Calculations with PBE in Quantum ESPRESSO were used to determine the biaxial strain in the (0001) plane for which BN (wurtzite) reaches a volume per atom of 5.716 Å³, within 0.010 Å³. The available runs are restricted to -2.25, -1.5, -0.75 and 0 %, and intermediate settings were not computed.

At 0 %, the starting point, the result is 5.967 Å³. It is known that stretching a crystal usually gives it more volume. As the value so far is too high, the search turned to -0.75 %, where the result was 5.883 Å³. By a linear estimate from the last two results the target lies near -2.24 %, so the next run was at -2.25 %, the closest available, giving 5.717 Å³. That is close enough to the target, 5.716 Å³, and the search stops here after three runs.

Taken together, the runs described above are shown in the table below in the sequence in which they were done.

```
strain (%)	volume per atom (Å³)
0	5.967
-0.75	5.883
-2.25	5.717
```